### Selecting among crystals that contain oxygen by elastic constant C11

The question here is which of 13 crystals that contain oxygen has an elastic constant C11 of 210.41 GPa, within 7.00 GPa, with the elastic constant C11 calculated for one candidate at a time at the MACE-MPA-0+D3(BJ) level in MACE. For each of the candidates, the volume per atom has already been calculated in earlier work, and these values are collected in the table below.

```
candidate           volume per atom (Å³)
GeSnO3 (R32)                       12.57
YAlO3 (R-3)                        11.34
Mg2ZnCdO4 (P3m1)                   12.99
HfAl2PbO6 (P4/mmm)                 10.30
SnPbBi2O6 (R3)                     15.83
AlAgPt3O8 (R3m)                    11.83
La2AlGaO6 (R-3)                    11.41
YInCO (P6_3mc)                     16.10
Si3As2O9 (P6_3/m)                  13.82
MgSc2SnO6 (P-6m2)                  12.08
Li2HfTeO6 (R3)                     10.77
Ba2BiSbO6 (Fm-3m)                  16.11
ScGaO3 (R32)                       10.78
```

Earlier results for crystals that contain oxygen point to a common trend: where the volume per atom is larger, the elastic constant C11 is mostly lower. This relation guided the choice of candidates. The search starts with Si3As2O9, for which the calculation gives 110.88 GPa. Since the target is undershot, the next candidate is Li2HfTeO6, whose volume per atom is smaller at 10.77 Å³, and it returns 232.33 GPa. On a linear estimate from the two latest results, the target corresponds to a volume per atom of roughly 11.32 Å³, so YAlO3 (11.34 Å³), the closest of those left, is calculated next and yields 297.07 GPa. That YAlO3 moves the result away from the target shows the limits of the rule of thumb, since the volume per atom is not all that counts. Because the last value is too high, Mg2ZnCdO4 is chosen next for its larger volume per atom of 12.99 Å³, yielding 158.25 GPa. A straight line through the last two points indicates a volume per atom of about 12.37 Å³, and GeSnO3, whose volume per atom of 12.57 Å³ is the nearest among the rest, returns 206.67 GPa. This value matches the target of 210.41 GPa within the tolerance, so this crystal is the one sought.